**Search over biaxial strain in the (001) plane for a given density of MnZn3 (P4/mmm)**

This search determines the biaxial strain in the (001) plane that gives MnZn3 (P4/mmm) a density of 7.487 g/cm³ within 0.009 g/cm³. Each run is a PBE calculation in VASP. Only the following settings can be computed: -0.8, 0, +0.8 and +1.6 %.

A first run at +1.6 % yields 7.373 g/cm³. The next run uses +0.8 % and gives 7.427 g/cm³. It was chosen because the value so far is too low and stretching a crystal usually lowers its density.

From a straight line through the two latest points, the target lies at about -0.09 %. At 0 %, the nearest setting, the result is 7.484 g/cm³. This is within the tolerance, and the search ends here.